The question here is which share of Nb replaced by V brings the lattice parameter a of Nb (bcc) to 3.292 Å within 0.002 Å, and we address it with PBE in VASP. Because the runs could be performed only at 0, 3.12, 6.25 and 12.5 %, the search for the wanted value is restricted to these settings.

We begin at 3.12 %, which yields 3.300 Å. The value is too high. Because one run cannot indicate the direction, a second one at 12.5 % is needed, and it gives 3.277 Å. From the last two runs, a linear estimate puts the target at roughly 6.4 %. At 6.25 %, the closest setting available, the result is 3.291 Å. This lies within the tolerance, so the search ends here.